**The bulk modulus we want: a search through crystals that contain scandium**

Which of 11 crystals that contain scandium has a bulk modulus of 174 GPa, to within 4 GPa? I answer it with PET-OMAD-S in UPET 0.3.1, one candidate after another. The table below lists the volume per atom of each candidate from earlier calculations.

```
candidate	structure	volume per atom (Å³)
ScVSi2	Pmn2_1	14.99
ScNbSi2	Pmn2_1	16.13
ScIn2N3	P3m1	15.05
Sc2GaN3	P-3m1	10.56
Y9Sc2InN12	C2/m	13.61
Sc3BiN4	C2/m	12.47
ScTaO4	P2/c	11.55
ScAs	rock salt	19.81
YSc2AlN4	P2/m	11.37
YSc2AlN4	C2/m	11.33
Y3ScCu4	Im-3m	19.20
```

Among crystals that contain scandium, a larger volume per atom mostly goes with a lower bulk modulus, according to earlier results. That guides which candidate I try. YSc2AlN4 (C2/m) goes first, at 189 GPa. Too high, so I move to a larger volume per atom. Sc3BiN4 has 12.47 Å³ and comes out at 169 GPa. The linear estimate from the last two results points to a volume per atom of about 12.19 Å³. ScTaO4 is nearest among those left, with 11.55 Å³, and comes out at 176 GPa. This lies within the tolerance, so the search ends with this crystal after three runs.